Screening crystals that contain aluminium for a target Fermi velocity

The task is to find, among 12 crystals that contain aluminium, a crystal whose Fermi velocity is 10.85 ×10⁵ m/s within 0.30 ×10⁵ m/s. We use MS2 in VASP and calculate one candidate after the other.

We start from the volume per atom of each candidate, which earlier calculations provide. The values are collected below.

| candidate | volume per atom (Å³) |
|---|---|
| AlCoCu (half-Heusler) | 13.504 |
| AlNiCuAg (F-43m) | 12.990 |
| AlAu2 (I4/mmm) | 16.038 |
| TiNbAlC (R3m) | 14.209 |
| AlRu (R-3m) | 13.782 |
| AlCuAgRh (F-43m) | 13.929 |
| GaAlSb2 (C222) | 22.685 |
| AlRh (CsCl type) | 13.137 |
| AlGaSbN (Pmm2) | 18.192 |
| AlPt (CsCl type) | 14.268 |
| AlIr (CsCl type) | 13.310 |
| AlCuAgPt (F-43m) | 14.377 |

Earlier results for crystals that contain aluminium show that those with a larger volume per atom mostly have a higher Fermi velocity. We use this to guide the choice.

1. We start with AlPt. Its Fermi velocity is 10.16 ×10⁵ m/s.
2. The value is too low, so we choose AlCuAgPt, which has a larger volume per atom of 14.377 Å³. The calculation gives 10.90 ×10⁵ m/s.

This is within the tolerance, so this crystal is the one we were looking for.